Which share of Sr replaced by Ba puts the lattice parameter c of SrAlSiH (P3m1) at 4.805 Å, within 0.010 Å? Calculations with PBEsol in Quantum ESPRESSO 7.5 settle it. Runs are only available at 0, 33.3, 66.7 and 100 %.

The first run, at 100 %, gives 5.086 Å. The value from the first run, at the edge of the available settings, is too high. That leaves one direction only, and 66.7 % gives 5.000 Å. Right direction, but not far enough, so next is 33.3 %: 4.904 Å. That moved the right way but too little. At 0 % I get 4.799 Å. That meets the target of 4.805 Å within the tolerance, so no further runs are needed.

Full list of runs, in the order in which they were done:

```
share replaced (%),c (Å)
100,5.086
66.7,5.000
33.3,4.904
0,4.799
```